Crystals that contain indium: selection by bulk modulus

Which of 10 crystals that contain indium has a bulk modulus of 188 GPa, within 5 GPa? To answer this, the bulk modulus is computed with r2SCAN, using the unnamed plane-wave code, for one candidate at a time. Earlier calculations give the formation energy of each candidate, as listed in the following table.

```
candidate          formation energy (eV/atom)
Al5InAs6 (Pmm2)                       −0.5854
AlIn3As3N (P3m1)                      −0.2114
In2Cu2SeS3 (C2)                       −0.6317
AlInCu2O4 (P-3m1)                     −1.6991
ThInTe (P4/nmm)                       −0.9662
ScGaIn2O6 (R3)                        −2.3661
InBi2N3 (P-3m1)                        0.6293
TaInO4 (P2/c)                         −2.6307
InAgTeSe (P1)                         −0.3532
GaIn3As4 (P3m1)                       −0.3722
```

The choice is guided by earlier results for crystals that contain indium, in which a higher formation energy was mostly accompanied by a lower bulk modulus.

1. The first candidate is InBi2N3, whose bulk modulus comes out as 148 GPa.
2. Because the last result is too low, the search moves to a crystal with a lower formation energy, namely AlIn3As3N (−0.2114 eV/atom). The result is 71 GPa.
3. The value for AlIn3As3N runs against the expected trend and lies further from the target. Other factors besides the formation energy play a part, and the search continues. Since the result is below the target, a crystal with a lower formation energy is chosen next. This is ScGaIn2O6, whose formation energy is −2.3661 eV/atom, and its result is 188 GPa.

This is close enough to the target of 188 GPa, and the search among the crystals ends here.